We search for the pressure that brings the minimum direct gap of H3C4S3N (P2_1/c) to 1.23 eV, within 0.02 eV, using HSE12s calculations in VASP. All structures had been relaxed with HSE06+D3 before these calculations. Only the settings 0, 0.5, 1 and 2 GPa are accessible to the calculations.

A first run at 2 GPa gives 1.16 eV.

With the value of the first run too low at the extreme setting, the search can proceed in one direction only. It continues with 1 GPa, giving 1.28 eV.

The target of 1.23 eV lies between the results for 1 GPa and 2 GPa, which are neighbouring settings, yet neither result is within tolerance. The search ends without a match. The nearest result, 1.28 eV, comes from 1 GPa. Linear interpolation places the target at about 1.42 GPa.